The question is at which share of Ti replaced by Pd the lattice parameter a of TiN (rock salt) reaches 4.2586 Å, within 0.0020 Å. I answered it with HSE03 calculations in the unnamed plane-wave code. The calculations can only be done at 0, 3.7, 6.25 and 12.5 %. Any answer has to come from that set.

The first setting tried is 3.7 %, which gives 4.2254 Å. That's too low, and from one run there's no telling which way to go, so the second run is at 0 %. It gives 4.2095 Å. Drawing a straight line through the last two results puts the target at roughly 11.4 %. The closest available setting, 12.5 %, gives 4.2579 Å. This one is inside the tolerance, which ends the search.